Target: a cohesive energy of 3.33 eV/atom, within 0.08 eV/atom, for one of 8 crystals of two elements. Calculations are done one at a time with r2SCAN+D4 in the unnamed plane-wave code. The mean atomic mass, already known, is listed for each candidate:

```json
[
  {"candidate": "SiF4 (I-43m)", "mean atomic mass (u)": 20.82},
  {"candidate": "CoAl (CsCl type)", "mean atomic mass (u)": 42.96},
  {"candidate": "SrF2 (fluorite)", "mean atomic mass (u)": 41.87},
  {"candidate": "BeF2 (P3_121)", "mean atomic mass (u)": 15.67},
  {"candidate": "Li2O (antifluorite)", "mean atomic mass (u)": 9.96},
  {"candidate": "TeO2 (P2_12_12_1)", "mean atomic mass (u)": 53.20},
  {"candidate": "CsCl (CsCl type)", "mean atomic mass (u)": 84.18},
  {"candidate": "Na2Te (antifluorite)", "mean atomic mass (u)": 57.86}
]
```

Among crystals of two elements, a higher mean atomic mass mostly goes with a lower cohesive energy, according to earlier results. The choice follows this.

Beginning with CoAl gives 4.84 eV/atom. The result is above target. Next comes CsCl, whose mean atomic mass is higher at 84.18 u, and it gives 3.29 eV/atom. Match found. The search ends with this crystal.